### Screen of crystals that contain tungsten by formation energy

The target is a formation energy of -2.2487 eV/atom, with a tolerance of 0.0900 eV/atom, among 10 crystals that contain tungsten. Each candidate is calculated in turn with PBE in the unnamed code.

The table below lists the mean nearest-neighbour distance of each candidate, taken from earlier calculations.

```
candidate   structure  mean nearest-neighbour distance (Å)
VWO5           Pmn2_1                                 1.78
ZrWO5              C2                                 1.89
Ni3W4            Fmm2                                 2.54
ZrTi3W4Si8         Pm                                 2.53
Ta2W3            Fmmm                                 2.77
W2MoO9           Cmmm                                 1.91
WMoO5            I4mm                                 1.88
TaNb3W4Mo4         Cm                                 2.74
W3Mo             R-3m                                 2.75
TiW2             Cmmm                                 2.71
```

The choice of candidates follows a pattern seen in earlier results for crystals that contain tungsten: a larger mean nearest-neighbour distance mostly comes with a higher formation energy.

A first calculation for W3Mo yields a formation energy of -0.0057 eV/atom. With the result too high, WMoO5 follows, having a smaller mean nearest-neighbour distance of 1.88 Å. It gives -1.8780 eV/atom. Too high. The search turns to VWO5, whose mean nearest-neighbour distance of 1.78 Å is smaller, and finds -2.1990 eV/atom. With this result, the search has found its crystal.